You want to know what strain along [110] under uniaxial stress brings the minimum direct gap of GaInN2 (P-4m2) to 0.284 eV, give or take 0.006 eV. I find out with PBE+D4 in VASP. Keep in mind that the setup allows 0, +1, +2 and +3 % and nothing else.

The first result, at +2 %, is 0.241 eV.

The value lies below the target. To find the direction, I add a run at +3 %, which gives 0.207 eV.

The linear estimate from the last two runs puts the target at about +0.7 %. At +1 %, the closest setting I can use, the value is 0.273 eV.

That is the right direction, but not yet far enough. At 0 %, further on, I get 0.303 eV.

Although 0.284 eV falls between the results for the neighbouring settings 0 % and +1 %, neither of them comes within the tolerance, so the search ends without a match. Of the two, +1 % comes closest with 0.273 eV, and interpolating linearly between them puts the target near +0.6 %.

I put all the runs described so far into the following table, in the order I made them.

```
strain (%),minimum direct gap (eV)
2,0.241
3,0.207
1,0.273
0,0.303
```